Which of the 11 crystals that contain tin has a volume per atom of 24.0 Å³, give or take 0.8 Å³? I checked one candidate at a time with PET-OMAD-S calculations in UPET.

The table gives the mean atomic mass, known beforehand, for each candidate.

```
candidate    structure  mean atomic mass (u)
BaGe2Sn           Cmcm                 100.3
Ba2TiSnO6         Amm2                  53.7
Si5Sn2             R3m                  54.0
MgSiGeSnN4          Pm                  37.5
SiGeSn2Te8        Pmmm                 113.2
Si3Sn2C           Imm2                  55.6
ZnSnTe2           R-3m                 109.8
Cd2Sn2TeSe3     P4/mmm                 103.3
Zn3SnTe4        P4/mmm                 103.2
Si5SnN8            I-4                  26.5
CsRbSnIBr5        Imm2                  95.9
```

The guide here was a trend from earlier results for crystals that contain tin, in which a higher mean atomic mass mostly comes with a larger volume per atom. The first candidate was Ba2TiSnO6, and its volume per atom came out as 13.5 Å³. That is too low, so the next candidate needed a higher mean atomic mass: CsRbSnIBr5, with 95.9 u. It gave 35.8 Å³. With the result too high, Si5Sn2 came next because of its lower mean atomic mass (54.0 u). It gave 23.6 Å³. That puts it within the tolerance, so I stopped the search with this crystal.